Finding the share of Si replaced by Pb at which SiSn (Cm) has a desired lattice parameter b

Using VASP 6.6.1 with PBEsol, we searched for the share of Si replaced by Pb that brought the lattice parameter b of SiSn (Cm) to 4.37 Å, within a tolerance of 0.03 Å. Only the settings 0, 25, 50, 75 and 100 % were available for the calculations.

The starting point was 0 %, with a result of 4.21 Å. With the first result too low at an end of the available range, all remaining candidates lay on a single side. 50 % was tried next and gave 4.47 Å. Drawing a straight line through the last two points gave an estimate of about 31 %. The nearest available setting was 25 %, which gave 4.36 Å. With this value within the tolerance, the search ended.